This section looks for a crystal among 14 crystals of space group I4_1/amd whose volume per atom is 17.8 Å³, give or take 0.9 Å³. Candidates are calculated one by one with r2SCAN in VASP. Each candidate's mean atomic mass is known in advance, as the following table shows.

```
candidate,mean atomic mass (u)
MoS2,53.4
Si,28.1
As2Te,92.5
Au,197.0
B,10.8
As2Se,76.3
Br,79.9
Tl,204.4
Sb,121.8
TlSbO2,89.5
As2S,60.6
Cd,112.4
SiO2,20.0
Rh,102.9
```

Among crystals of space group I4_1/amd, earlier results indicate that the mean atomic mass and the volume per atom tend to rise together. This is used to guide the choice.

We begin with Si, whose volume per atom comes out as 15.2 Å³.

With the result below the target, we try MoS2, whose mean atomic mass of 53.4 u is higher. Its result is 17.6 Å³.

That settles it: this is the crystal the search set out to find.